Finding the share of Cd replaced by Hg that gives Cd4TeSeS2 (Amm2) a target density

At which share of Cd replaced by Hg does the density of Cd4TeSeS2 (Amm2) reach 5.270 g/cm³, within 0.100 g/cm³? I answer this with r2SCAN calculations in VASP 6.6.1. Only the settings 0, 25, 50, 75 and 100 % can be calculated here.

The first run, at 50 %, gives 6.431 g/cm³.

The result lies above the target, but the direction is not yet clear from one run, so I try 0 %. That gives 5.230 g/cm³. That is close enough to the target of 5.270 g/cm³, and the search ends here.